Which of 11 crystals of space group P6_422 reaches a formation energy of −0.465 eV/atom, to within 0.050 eV/atom? Candidates are calculated in turn with PBE in VASP. Values of the volume per atom, known from earlier calculations, are given for each candidate in the table below.

```
candidate  volume per atom (Å³)
CrSi2                     11.88
AlCo3B2                    9.53
MgCo3C2                    9.54
TaSi2                     14.67
MgNi3B2                   10.00
MgMn2NiB2                 10.79
MgFe3B2                   10.35
TiO2                      20.22
SnO2                      23.26
ZnTe                      26.67
BSbO4                     14.91
```

Within crystals of space group P6_422, those with a larger volume per atom have mostly shown a lower formation energy in earlier results, and the selection follows this rule. The first candidate is MgFe3B2, with a formation energy of −0.237 eV/atom. This is too high, so a crystal with a larger volume per atom is next: MgMn2NiB2, with 10.79 Å³. It gives −0.174 eV/atom. Contrary to the rule of thumb, MgMn2NiB2 takes the value further from the target, which shows that the volume per atom alone does not decide it. The search goes on. The next candidate, CrSi2, has a larger volume per atom of 11.88 Å³, chosen because the last result was too high. Its result is −0.357 eV/atom. The value is too high, which points to a larger volume per atom. The next candidate, TaSi2 at 14.67 Å³, gives −0.473 eV/atom. This crystal is the one sought, which ends the search after four runs.